Out of 9 crystals of space group P4_2/mnm, we look for one with a minimum direct gap of 5.0 eV, within 0.2 eV, and compute the minimum direct gap one candidate at a time with vdW-DF-cx in SIESTA. Earlier calculations tell us the mean nearest-neighbour distance of all the candidates. Let us write them down.

| candidate | mean nearest-neighbour distance (Å) |
|---|---|
| Ga3Os | 2.4694 |
| Ga3Fe | 2.3700 |
| Ga3Ru | 2.4613 |
| HfO2 | 2.0845 |
| SiO2 | 1.7811 |
| ZnO | 1.9538 |
| GeO2 | 1.9100 |
| TiO2 | 1.9500 |
| N | 1.1353 |

Among crystals of space group P4_2/mnm, a larger mean nearest-neighbour distance mostly goes with a smaller minimum direct gap, judging by earlier results. That guides our choice here.

The first candidate is Ga3Ru, which gives 0.7 eV. That is too low, so we pick a crystal with a smaller mean nearest-neighbour distance: SiO2, at 1.7811 Å, which gives 5.0 eV. So this is the crystal we are looking for, and we stop after two runs.